Search over pressure for AlB3PN3 (Imm2). Target band gap: 1.71 eV within 0.01 eV. Each run is an HSE06@PBE calculation in GPAW. Relaxation of the structures preceded these runs and used rev-vdW-DF2. Calculations can be done for 0, 1.5, 3, 4.5 and 6 GPa and for no other settings.

At 0 GPa, the first calculation gives 1.90 eV. Run one was at an extreme setting. The value was above the target. Only one direction is left to search. 3 GPa was tried next. Result: 1.71 eV. This lies within the tolerance. The search ends.